## Matching a required transverse speed of sound within a set of crystals of space group P2/m

Among 9 crystals of space group P2/m, one with a transverse speed of sound of 4.26 km/s (within 0.10 km/s) is sought. Candidates are calculated one after the other with PET-OMat-S in UPET 0.3.1. Earlier calculations provide volume per atom for all candidates, as summarised below.

```
candidate   volume per atom (Å³)
HfTi2VN4                    10.0
NiIrRu2Si8                  14.9
Pb4Te2SeS                   31.9
LiV2AgO4                    12.5
HfTi5N6                     10.0
Ta7W                        18.0
Cu2AgIr                     14.1
TiTa2VO8                    11.7
FeCo2Ni                     11.0
```

Earlier results for crystals of space group P2/m indicate that those with a larger volume per atom mostly have a lower transverse speed of sound, and the choice was guided by this.

The search begins with LiV2AgO4. Its transverse speed of sound comes out as 2.30 km/s. Too low a value is obtained, so the search moves to a smaller volume per atom. HfTi2VN4, at 10.0 Å³, gives 4.30 km/s. The result lies within tolerance, so this is the crystal being searched for.